Searching crystals that contain aluminium for a given Debye temperature

Here's the question. We have 12 crystals that contain aluminium. Which one has a Debye temperature of 219 K, within 10 K? We calculate the Debye temperature with AM05 in SIESTA, one candidate at a time. We don't have to calculate the mean atomic mass. It's already known for every candidate:

```
candidate              mean atomic mass (u)
AlSb (wurtzite)                          74
GaAlAs2 (R3m)                            62
AlNi (CsCl type)                         43
LiAlGe (half-Heusler)                    36
LiAlSn (half-Heusler)                    51
Al2SbP (P-4m2)                           52
AlGaIn2Sb4 (P-42m)                      102
AlRh (CsCl type)                         65
LiAl (Fd-3m)                             17
Al5AuS8 (F-43m)                          42
YAlN2 (R-3m)                             36
AlGaInAs3 (P3m1)                         73
```

In crystals that contain aluminium, earlier results link the two the other way round. A higher mean atomic mass mostly means a lower Debye temperature. We let that steer the choice.

1. We start with Al5AuS8. Its Debye temperature comes out at 387 K.
2. That's above the target. We go for a higher mean atomic mass: AlGaInAs3, with 73 u. Result: 308 K.
3. The value is too high, so we move to a higher mean atomic mass. We take AlSb (74 u) and get 284 K.
4. Above target. Next is AlGaIn2Sb4, whose mean atomic mass is higher, at 102 u. We get 223 K.

That is close enough to 219 K. We are done after four runs.